The question was which of 9 crystals that contain sulfur has a density of 4.84 g/cm³, to within 0.08 g/cm³. I calculated the density for one candidate at a time with PET-OMat-S+D3(BJ) in UPET. The table below lists each candidate together with its mean atomic mass, known beforehand.

```json
[
  {"candidate": "AlGaIn2S6", "structure": "R3", "mean atomic mass (u)": 51.9},
  {"candidate": "Ga2TeS", "structure": "R3m", "mean atomic mass (u)": 74.8},
  {"candidate": "HfTiS4", "structure": "P3m1", "mean atomic mass (u)": 59.1},
  {"candidate": "Ga2SeS", "structure": "P-6m2", "mean atomic mass (u)": 62.6},
  {"candidate": "SrAlInS4", "structure": "Ama2", "mean atomic mass (u)": 51.1},
  {"candidate": "CdAg2SnS4", "structure": "I-42m", "mean atomic mass (u)": 71.9},
  {"candidate": "Cd3HgTeSe2S", "structure": "Cm", "mean atomic mass (u)": 106.9},
  {"candidate": "Al4Se3S", "structure": "Cm", "mean atomic mass (u)": 47.1},
  {"candidate": "In8Te4Se3S", "structure": "P3m1", "mean atomic mass (u)": 106.1}
]
```

Within crystals that contain sulfur, earlier results point to a higher density for those with a higher mean atomic mass in most cases, so I used that as a guide.

1. The first candidate was Cd3HgTeSe2S, with a density of 6.05 g/cm³.
2. Since the result is above the target, I picked Ga2TeS, whose mean atomic mass is lower, at 74.8 u. It came out at 4.83 g/cm³.

This crystal fits the target, so no further candidates needed checking.